This section follows a search among 15 crystals of space group Fm-3m that contain oxygen for an elastic constant C11 of 299 GPa, within 7 GPa, in which the candidates are calculated one at a time with MACE-MPA-0 in MACE. Earlier calculations provide the formation energy for every candidate, as collected below.

```
candidate  formation energy (eV/atom)
Ba2TiPbO6                      -2.520
Sr2ScRuO6                      -2.613
Ca2AlSbO6                      -2.624
Na2TaNbO6                      -2.679
Sr2TiReO6                      -2.738
Sr2LiReO6                      -2.482
ScPb2AsO6                      -1.914
Ba2LiBrO6                      -1.537
BaSrHf2O6                      -3.522
SrRu2PbO6                      -1.458
Ba2ZrTiO6                      -3.302
SrZr2PbO6                      -2.948
SrCaRu2O6                      -1.844
Ba2TaAlO6                      -3.135
SrCaTi2O6                      -3.262
```

Earlier results for crystals of space group Fm-3m that contain oxygen show that those with a higher formation energy mostly have a lower elastic constant C11. This guides the choice among the candidates.

1. A first calculation, for Ca2AlSbO6, gives 277 GPa.
2. Since the result falls short of the target, we turn to a lower formation energy and take Sr2TiReO6, with -2.738 eV/atom, which gives 295 GPa.

With this value inside the tolerance, the crystal in question has been found.